**Finding the biaxial strain in the (001) plane at which CdTe (zinc blende) has the required in-plane stress**

At which biaxial strain in the (001) plane does the in-plane stress of CdTe (zinc blende) reach 0.91 GPa, within 0.09 GPa? This is answered with PET-OMAD-S calculations in UPET. Calculations can be carried out only at the following settings: -2.4, -1.2, +1.2 and +2.4 %.

The first run, at +1.2 %, gives 0.46 GPa.

Physically, more stretching needs more tensile stress. The value so far being too low, the next run uses +2.4 % and produces 0.90 GPa. The search is complete, since this value is within the tolerance.